Which of 11 crystals that contain indium has a minimum direct gap of 1.774 eV, to within 0.090 eV? To answer this, the minimum direct gap is calculated candidate by candidate with r2SCAN, using the unnamed plane-wave code. Earlier calculations provide the formation energy for every candidate, and these values are collected in the table below.

```json
[
  {"candidate": "Y4InN5 (R-3m)", "formation energy (eV/atom)": -1.5695},
  {"candidate": "K2GaInS4 (I-4)", "formation energy (eV/atom)": -1.1782},
  {"candidate": "Zn2InAgSe4 (Cm)", "formation energy (eV/atom)": -0.6538},
  {"candidate": "In7As6P (R3m)", "formation energy (eV/atom)": -0.3844},
  {"candidate": "Ga2In2AsP3 (Pmm2)", "formation energy (eV/atom)": -0.4127},
  {"candidate": "Li2YInO4 (I-4m2)", "formation energy (eV/atom)": -2.5297},
  {"candidate": "Al2GaInN4 (Pmm2)", "formation energy (eV/atom)": -0.9471},
  {"candidate": "InPO4 (Cmmm)", "formation energy (eV/atom)": -1.7316},
  {"candidate": "YInAsN (P3m1)", "formation energy (eV/atom)": -0.9246},
  {"candidate": "InAu7O4 (C2/m)", "formation energy (eV/atom)": -0.0672},
  {"candidate": "MgGaInSnN4 (Pm)", "formation energy (eV/atom)": -0.3861}
]
```

Since earlier results for crystals that contain indium show a smaller minimum direct gap mostly accompanying a higher formation energy, this relation serves as a guide in the search.

The search starts with In7As6P, whose minimum direct gap is calculated to be 0.177 eV. Since the result lies below the target, we turn to a crystal with a lower formation energy, namely Y4InN5 at -1.5695 eV/atom. It gives 1.576 eV. The straight line through the last two results hits the target near -1.7372 eV/atom in formation energy. Of the crystals left, InPO4 is nearest, with -1.7316 eV/atom. It comes out at 1.817 eV. This crystal thus meets the target within the tolerance, which concludes the search after three runs.